# Reaching a target minimum optical phonon frequency for HfOs (CsCl type) by varying the biaxial strain in the (111) plane

This section asks which biaxial strain in the (111) plane gives HfOs (CsCl type) a minimum optical phonon frequency of 129.4 cm⁻¹, within 0.8 cm⁻¹. Each run is a MACE-MPA-0 calculation in MACE. The calculations are limited to a fixed set of settings, namely -2, -1, +1 and +2 %.

At +2 %, the starting point, the result is 120.7 cm⁻¹. With the first run already at an end of the range and its value too low, there was just one direction left to go. Moving that way to +1 % gave 128.9 cm⁻¹. With the result inside the tolerance around the target of 129.4 cm⁻¹, the search is complete.